At which biaxial strain in the (001) plane does Si (diamond) have a transverse speed of sound of 5.134 km/s, to within 0.005 km/s? We address this with PBEsol calculations in Quantum ESPRESSO 7.5. Calculations could be carried out at -3.6, -2.4, -1.2 and 0 % and at no other settings.

At 0 %, the calculation yields 5.146 km/s. Since the first setting lies at one end of the range, a result that is too high leaves only one side open. The search moves to -1.2 %. This run gives 5.121 km/s. The settings -1.2 % and 0 % are neighbours, and their results bracket the target of 5.134 km/s. Both results miss the tolerance. The closest result, 5.146 km/s, comes from 0 %. Interpolating linearly between the two gives an estimate of about -0.6 %.